This page records a search for the pressure that brings the Fermi velocity of TaS2 (CdI2 type) to 6.198 ×10⁵ m/s (tolerance 0.040 ×10⁵ m/s), using LDA in SIESTA. The only settings available for runs are 0, 2, 4 and 8 GPa.

First run: 0 GPa, result 5.732 ×10⁵ m/s. The next run uses 2 GPa and gives 5.968 ×10⁵ m/s. I chose it because the first run, made at the extreme setting, gave a result that was too low, so only settings on one side were left. A straight line through the last two runs reaches the target at about 3.9 GPa. The nearest setting available is 4 GPa, which gives 6.176 ×10⁵ m/s. This lies within the tolerance, which ends the search after three runs.